Which of 10 films that contain nitrogen has a minimum direct gap of 1.2 eV, within 0.1 eV? To answer this, candidates are calculated one after another with r2SCAN in VASP 6.6.1. The mean nearest-neighbour distance of each candidate is known from earlier calculations and is listed in the table below.

| candidate | crystal structure | film | mean nearest-neighbour distance (Å) |
|---|---|---|---|
| Ti2N2O(010) | Cc | 10.2 Å | 1.8823 |
| Al2GaN3(11-20) | P-3m1 | 8.7 Å | 1.9469 |
| Na3PN2O6(010) | Imm2 | 15.7 Å | 1.6033 |
| GeSnN2(010) | Ima2 | 7.7 Å | 1.9035 |
| ScGaN2(10-10) | R-3m | 4.5 Å | 1.9329 |
| Sc4AlN5(010) | Immm | 8.9 Å | 2.1497 |
| KNO3(11-20) | R3m | 11.0 Å | 1.5593 |
| Sc2AlN3(001) | I4/mmm | 6.5 Å | 2.0468 |
| CsCSN(100) | Pnma | 8.2 Å | 1.7950 |
| Al2Ga3SbAs3N3(10-10) | P31m | 15.4 Å | 2.1122 |

Earlier results for films that contain nitrogen show that those with a larger mean nearest-neighbour distance mostly have a smaller minimum direct gap. This was used to guide the choice of the next candidate.

We start with KNO3(11-20), which gives a minimum direct gap of 3.5 eV.

This is too high, so a crystal with a larger mean nearest-neighbour distance is next: Ti2N2O(010), whose mean nearest-neighbour distance is 1.8823 Å. It gives 2.0 eV.

A linear estimate from the last two results points to a mean nearest-neighbour distance of about 2.0546 Å. The closest remaining candidate is Sc2AlN3(001), with 2.0468 Å, which gives 1.2 eV.

This crystal meets the target within the tolerance, which ended the search after three runs.